Band gap among crystals that contain sulfur

We seek, among 10 crystals that contain sulfur, a crystal whose band gap is 0.87 eV to within 0.04 eV. Each candidate is calculated in turn using HSE06@PBE in GPAW. All structures had been relaxed with r2SCAN+rVV10 before these calculations were made. For all candidates, the mean atomic mass is available beforehand:

```
candidate	structure	mean atomic mass (u)
Ge2SeS	Pmc2_1	64.1
PbSnS2	P3m1	97.5
Mo4Te4Se3S	Cm	96.9
Ga2SeS	P-6m2	62.6
PtSeS	P6_3mc	102.0
B2S3	R-3c	23.6
Ge3PbS4	Pm	69.2
WMo3Se3S5	Pm	72.4
WSeS	Pm	98.3
W2MoS6	P3m1	72.9
```

In earlier results for crystals that contain sulfur, crystals with a higher mean atomic mass mostly have a smaller band gap. This rule, which applies to crystals that contain sulfur, directs the search.

Start with WMo3Se3S5. The result is 1.35 eV.

The value exceeds the target, so the choice moves to a higher mean atomic mass. PtSeS (102.0 u) gives 0.86 eV.

The condition is satisfied, and the search is complete after two runs.